We look for a crystal with an ionisation energy of 6.02 eV, give or take 0.07 eV, among 11 films that contain selenium. The calculations use PBEsol in VASP 6.6.1 and are done for one candidate at a time. We start from known values. The mean nearest-neighbour distance of each candidate has been calculated before, and the table shows the results.

| candidate | crystal structure | film | mean nearest-neighbour distance (Å) |
|---|---|---|---|
| SnPb2TeSe2(010) | Imm2 | 9.3 Å | 2.944 |
| Mg2SeS(100) | Pmmn | 5.6 Å | 2.556 |
| ZnCdTeSe(11-20) | R3m | 6.4 Å | 2.499 |
| LaBiSe2O(101) | P4/nmm | 7.9 Å | 2.518 |
| CaSe(001) | rock salt | 8.8 Å | 2.900 |
| Cd2TeSe(110) | – | 9 Å, Se at the surface | 2.660 |
| Bi2Se3(100) | Pnma | 11.7 Å | 2.769 |
| Zn4SeS3(11-20) | P3m1 | 7.7 Å | 2.281 |
| Zn2Cd2SeS3(11-20) | – | 8 Å, Se at the surface | 2.348 |
| OsSe2(010) | Pnnm | 6.0 Å | 2.385 |
| Pb3Te2Se(001) | Immm | 13.4 Å | 3.010 |

Earlier calculations on films that contain selenium show that the ionisation energy mostly decreases as the mean nearest-neighbour distance increases. This rule, which we apply only to films that contain selenium, guides the choice.

A calculation for Mg2SeS(100) comes first and yields 4.66 eV.

The result is below the target. The next candidate should have a smaller mean nearest-neighbour distance, so we take Zn2Cd2SeS3(11-20) (2.348 Å) and obtain 6.03 eV.

We have found the crystal we were looking for, which ends the search.